Here, PBEsol calculations in VASP 6.6.1 locate the biaxial strain in the (001) plane that gives Cs2NaInCl6 (Fm-3m) a volume per atom of 28.532 Å³ to within 0.070 Å³. Only the settings -1.6, -0.8, 0, +0.8 and +1.6 % are available for this search.

A first run at 0 % returns 28.899 Å³. So far the result is too high, and stretching a crystal usually gives it more volume. The next run therefore uses -0.8 % and yields 28.559 Å³. The value falls within the tolerance of the target, which ends the search.